Which of 15 films that contain copper has a band gap of 1.051 eV, within 0.070 eV? I worked through them one at a time with r2SCAN+D3(BJ)-ATM calculations in the unnamed code. From earlier calculations I already had the mean nearest-neighbour distance of each candidate:

```
candidate          crystal structure    film  mean nearest-neighbour distance (Å)
Sr2ZnCu2S2O2(100)             I4/mmm   6.0 Å                                 2.24
Cu2GeS3(010)                      Cc  17.0 Å                                 2.23
Al2Cu(010)                      Cmcm  17.5 Å                                 2.63
CuPd3Sn4(10-10)                P-3m1   3.6 Å                                 2.56
SrCu2S2(100)                  I4/mmm  11.2 Å                                 2.40
CuBSe2(110)                    I-42d   9.3 Å                                 2.11
ThCu2Si2(100)                 I4/mmm   4.1 Å                                 2.48
AlGaCu2O4(11-20)               P-3m1   4.4 Å                                 1.81
GaCuO2(10-10)               P6_3/mmc  13.1 Å                                 1.87
Cu2Ag3(101)                   P4/nmm  11.2 Å                                 2.63
AlCu8(100)                    I4/mmm   7.6 Å                                 2.47
GaCuS2(100)                   Pmn2_1   5.7 Å                                 2.21
CuScO2(11-20)                   R-3m   8.0 Å                                 1.87
ScIn2Cu3O6(010)                 C2/m   4.9 Å                                 1.87
AlCuSe2(110)                   I-42d   8.0 Å                                 2.35
```

I chose the next candidate using a trend from earlier results: for films that contain copper, a larger mean nearest-neighbour distance mostly means a smaller band gap.

1. I began with AlGaCu2O4(11-20). Its band gap comes out at 1.130 eV.
2. Since the value is too high, the next choice is GaCuO2(10-10), whose mean nearest-neighbour distance is larger at 1.87 Å. The result is 1.004 eV.

That matches 1.051 eV, so this is the crystal I was after, found in two runs.